**Search over biaxial strain in the (100) plane for a target density of NiRuSiSn (Pmn2_1)**

At which biaxial strain in the (100) plane does the density of NiRuSiSn (Pmn2_1) come to 7.887 g/cm³, to within 0.007 g/cm³? Calculations with PBE in the unnamed plane-wave code are used to find out. Permitted settings for the runs: 0, +0.8, +1.6 and +2.4 %.

Run 1 at +2.4 % gives 7.843 g/cm³.

Stretching a crystal usually lowers its density, and the value so far is too low. The next run accordingly uses +1.6 % and yields 7.888 g/cm³.

The result is within the tolerance, so no further runs are needed. Total: two runs.

Interpolated between the calculated settings, the point at which the value equals 7.887 g/cm³ lies at about +1.618 %.